The search runs over 11 crystals of space group Cm. The target density is 6.59 g/cm³, within 0.10 g/cm³. One candidate at a time gets a PBEsol calculation in the unnamed plane-wave code. For each candidate, the mean atomic mass is already known. Here it is:

\begin{tabular}{lr}
\hline
candidate & mean atomic mass (u) \\
\hline
Zr3HfSi8 & 56 \\
Al5InN6 & 28 \\
Al2Ga3InP6 & 47 \\
GaInP2 & 62 \\
Ga2AsN & 57 \\
Gd2AlGaO6 & 51 \\
AlIn6As7 & 89 \\
TaW3Si4Ge4 & 95 \\
CdSn5O6 & 67 \\
TiNb2VSe8 & 76 \\
Sc3Al2InN6 & 32 \\
\hline
\end{tabular}

Earlier results for crystals of space group Cm show a trend. Those with a higher mean atomic mass mostly have a higher density. We use this to guide the choice.

We calculate Zr3HfSi8 first and get 5.78 g/cm³. The result is too low, so the next mean atomic mass should be higher. CdSn5O6 has 67 u. It gives 6.65 g/cm³. That result falls inside the tolerance. The search ends here with this crystal, after two runs.